Goal: an ionisation energy of 6.33 eV, to within 0.05 eV. The candidates are 8 films that contain zinc. PBE calculations in VASP 6.6.1 are run for one at a time. We start from earlier calculations. They give the following band gap for the candidates.

| candidate | crystal structure | film | band gap (eV) |
|---|---|---|---|
| Zn5Te3Se2(11-20) | R3m | 6.4 Å | 1.8 |
| Ca2Zn2SeS3(11-20) | P3m1 | 8.3 Å | 2.4 |
| Mg2ZnCdO4(11-20) | R3m | 6.2 Å | 1.2 |
| TiZnO3(0001) | R-3 | 14.1 Å | 3.1 |
| Zn2Hg3Te3Se2(11-20) | R3m | 8.9 Å | 0.9 |
| InGaZnO4(11-20) | R3m | 6.7 Å | 1.5 |
| ZnCl2(110) | I-42d | 8.3 Å | 3.7 |
| CaZn2As2(11-20) | P-3m1 | 8.4 Å | 0.9 |

A rule from earlier results applies to films that contain zinc. Those with a larger band gap mostly have a higher ionisation energy. So the band gap guides the choice. First up: Mg2ZnCdO4(11-20), with an ionisation energy of 5.22 eV. Below target, so the search turns to a larger band gap. Ca2Zn2SeS3(11-20) has 2.4 eV and gives 5.16 eV. This goes against the rule of thumb. Ca2Zn2SeS3(11-20) moved the result away from the target. Other factors matter besides band gap. The search continues. To bring the result up, we choose ZnCl2(110), whose band gap of 3.7 eV is larger. Its result is 7.71 eV. Next comes a linear estimate: a band gap of about 3.0 eV. That points to TiZnO3(0001), whose band gap is 3.1 eV. It gives 6.33 eV. It meets the tolerance. This crystal is the answer, found after four runs.